The task is to find which of 11 crystals that contain phosphorus has a volume per atom of 27.00 Å³, to within 0.20 Å³. We work through the candidates one by one. The calculations use GFN1-xTB in tblite.

We already know the mean atomic mass for all candidates. The table shows these values.

| candidate | structure | mean atomic mass (u) |
|---|---|---|
| Al6SbAs2P3 | P3m1 | 44 |
| Al3Ga3P5N | Pmm2 | 38 |
| Ga4AsP3 | P-43m | 56 |
| Al3GaAsP3 | R3m | 40 |
| In5AsP4 | Imm2 | 77 |
| In4SbP3 | Amm2 | 84 |
| AlGa3In2As3P3 | P1 | 65 |
| In8As3P5 | Pm | 81 |
| Al2Ga2InP5 | Cm | 46 |
| Al6Ga2SbP7 | Cm | 40 |
| Ga3In3AsP5 | Cm | 65 |

Earlier results for crystals that contain phosphorus show a trend. Those with a higher mean atomic mass mostly have a larger volume per atom. I used this to choose the next candidate. First we calculate Ga4AsP3. It gives 22.82 Å³. This is too low. So we pick a crystal with a higher mean atomic mass: In4SbP3, with 84 u. It gives 28.22 Å³. The last two results give a linear estimate of about 78 u for the mean atomic mass. Among those left, In5AsP4 is nearest, at 77 u. It gives 26.87 Å³. This is within the tolerance of the target. So this is the crystal we were looking for.